**The density of states near the Fermi level of crystals of three elements and a search for a chosen value**

In this part I wanted to find out which of 9 crystals of three elements has a density of states near the Fermi level of 0.098 states/eV per atom, within 0.020 states/eV per atom. I calculated the density of states near the Fermi level for one candidate at a time with MS2 in VASP. The crystal structures used here had already been relaxed with PBE+D3(BJ). I started from the known mean atomic mass of the candidates, listed below.

```
candidate	mean atomic mass (u)
Sn2Se3S (P3m1)	84.4
InAuH4 (Cmmm)	52.6
NbPtS4 (C2/m)	69.4
ScAuH4 (Cmmm)	41.0
GaAuH4 (Cmmm)	45.1
NbSbS4 (P-6m2)	57.2
NbMoS4 (P-6m2)	52.8
VSbSe4 (P-6m2)	81.4
AlAuH4 (Cmmm)	38.0
```

Among crystals of three elements, a higher mean atomic mass mostly goes with a higher density of states near the Fermi level, according to earlier results. This helped me decide which candidate to try.

1. The search started with Sn2Se3S, whose density of states near the Fermi level turned out to be 0.358 states/eV per atom.
2. Since the result was above the target, I moved to a lower mean atomic mass and tried NbPtS4 (69.4 u), which gave 0.611 states/eV per atom.
3. For NbPtS4, the value went in the wrong direction, which shows that the mean atomic mass alone does not decide the result. I kept on with the search. To bring the result down, I went to AlAuH4, which has a lower mean atomic mass (38.0 u). Its result was 0.048 states/eV per atom.
4. Using the last two results for a linear estimate, I expected the target at a mean atomic mass of about 40.8 u. Among the remaining crystals, ScAuH4 with 41.0 u was the nearest, and its result was 0.109 states/eV per atom.

So this is the crystal I was searching for, and I stopped at this point.